The question was which share of Co replaced by Ni gave CoCu2Ag (P3m1) a net spin moment per atom of 0.315 μB, within 0.010 μB. It was answered with calculations using LDA in SIESTA. All structures used here had been relaxed beforehand with r2SCAN. Calculations could be carried out only at 0, 25, 50 and 75 %.

Starting at 75 %, the calculated value was 0.169 μB. A value that was too low came from the first run, which had used the setting at the end of the range. The search therefore continued with 25 % on the only side left, and this run gave 0.322 μB. The tolerance was met at this point, and the search ended. Interpolating between the runs, exactly 0.315 μB would have been reached at about 27.3 %.